Which of 14 crystals with the cubic Laves structure has a density of 15.648 g/cm³, within 0.500 g/cm³? To answer this, the density was calculated for one candidate at a time with LDA in Quantum ESPRESSO.

Already available for all candidates is the mean atomic mass, as listed here.

| candidate | mean atomic mass (u) |
|---|---|
| CaIr2 | 142 |
| CaNi2 | 52 |
| ZrZn2 | 74 |
| ZrCo2 | 70 |
| ScPt2 | 145 |
| Li2Y | 34 |
| LaIr2 | 174 |
| BaPd2 | 117 |
| SrIr2 | 157 |
| CaPd2 | 84 |
| LaAl2 | 64 |
| BaRh2 | 114 |
| ScAl2 | 33 |
| ZrW2 | 153 |

The choice of candidates was guided by earlier results for crystals with the cubic Laves structure, in which those with a higher mean atomic mass mostly show a higher density.

1. For ZrZn2, the first candidate, the result is 7.946 g/cm³.
2. Since the value falls short, a candidate with a higher mean atomic mass comes next. That is SrIr2 (157 u), which gives 14.387 g/cm³.
3. Next, LaIr2 is chosen, since its mean atomic mass of 174 u lies nearest to 173 u, where a straight line through the last two results meets the target. It gives 15.881 g/cm³.

Because this result lies within the tolerance, this crystal is the one sought, identified after three runs.